## The Fermi velocity of LiPtSi (half-Heusler) as a function of biaxial strain in the (001) plane

At what biaxial strain in the (001) plane would the Fermi velocity of LiPtSi (half-Heusler) reach 8.33 ×10⁵ m/s, within 0.01 ×10⁵ m/s? Calculations with PBEsol in FLEUR were used to find out. Only a fixed set of settings was available for the simulations: 0, +1, +2 and +3 %.

The search began at +2 %, which gave 8.24 ×10⁵ m/s. Since the result fell short and a single run said nothing about the direction, +1 % was tried next. It gave 8.33 ×10⁵ m/s. That was close enough to 8.33 ×10⁵ m/s, and the search ended after two runs.